We have 13 crystals that contain copper and want one with a formation energy of -1.14 eV/atom, allowing 0.05 eV/atom. Calculations with SevenNet-0 in SevenNet 0.13.0 are made for one candidate at a time.

Before any calculation, we already know the mean atomic mass of each candidate, as listed below.

```
candidate          mean atomic mass (u)
Ni2CuSn (R3m)                        75
Al2CuO4 (spinel)                     26
Ni2CuPt12 (I4/m)                    168
CoCu5S8 (R-3m)                       45
CoCu (R-3m)                          61
HfCu2Si2 (I4/mmm)                    72
SrGdCu10 (P6/mmm)                    73
Cu4SiSnO8 (C2/m)                     38
Cd3Cu3P4 (P-43m)                     65
Al5Cu3Au2 (C2/m)                     72
NiCu2Sn (Pmmn)                       76
Cu2O (P4_32_12)                      48
Cu5Au3Sn8 (P-3m1)                   116
```

Earlier results for crystals that contain copper show that those with a higher mean atomic mass mostly have a higher formation energy. We use this to guide the choice.

We begin with Cu2O, for which the calculation gives -0.39 eV/atom. Since we are above the target, we choose a crystal with a lower mean atomic mass. Al2CuO4, at 26 u, gives -2.32 eV/atom. The last two results, joined by a straight line, reach the target at a mean atomic mass of roughly 39 u. Cu4SiSnO8, with 38 u, is the nearest candidate left, and its result is -1.16 eV/atom. This crystal meets the requirement, which completes the search.